The question is at which strain along [001] under uniaxial stress the mean nearest-neighbour distance of NaAlSi (P4/nmm) reaches 2.7448 Å, within 0.0005 Å. Calculations with PBEsol in VASP 6.6.1 answer it. The available runs are limited to -0.75, 0, +0.75 and +1.5 %.

Starting at +1.5 %, the value is 2.7462 Å. So far the value is too high. It is known that stretching a crystal usually moves its atoms apart. The search therefore moves to +0.75 %, which gives 2.7449 Å. With this, the target is reached. Two runs were needed in total.